Screening crystals of space group P6_3/mmc by bulk modulus

This report follows a search among 8 crystals of space group P6_3/mmc. The target is a bulk modulus of 51.1 GPa within 1.0 GPa, and we calculate each candidate with rev-vdW-DF2 in VASP. Earlier calculations give the mean nearest-neighbour distance for each candidate, as the table lists.

| candidate | mean nearest-neighbour distance (Å) |
|---|---|
| BN | 1.4491 |
| RuSe2 | 2.5025 |
| MoTe2 | 2.7313 |
| MoSe2 | 2.5396 |
| MoS2 | 2.4092 |
| TiSe2 | 2.5756 |
| BP | 1.8534 |
| GaS | 2.3485 |

Earlier results for crystals of space group P6_3/mmc show that those with a larger mean nearest-neighbour distance mostly have a lower bulk modulus, and this guides the choice.

1. First we calculate BN and obtain 138.5 GPa.
2. To bring the value down, we take TiSe2, a crystal with a larger mean nearest-neighbour distance of 2.5756 Å. The result is 40.5 GPa.
3. By linear estimate from the last two results, the target lies near a mean nearest-neighbour distance of 2.4538 Å. The closest remaining candidate, MoS2 at 2.4092 Å, gives 57.8 GPa.
4. A linear estimate from the last two results suggests a mean nearest-neighbour distance of roughly 2.4736 Å. The closest remaining candidate is RuSe2, with 2.5025 Å, whose calculation yielded 50.4 GPa.

With this result the crystal matches 51.1 GPa, and the search stops after four runs.